At what share of Ge replaced by Si does the transverse speed of sound of ZnGeP2 (P-4m2) reach 2.827 km/s, within 0.030 km/s? Calculations with MACE-MPA-0 in MACE 0.3.16 answer this question. The available runs are limited to 0, 33.3, 66.7 and 100 %.

At 33.3 %, the calculation yields 3.052 km/s. The value exceeds the target. To learn the direction, we try 0 %, which gives 2.818 km/s. The tolerance is satisfied. The search therefore ends.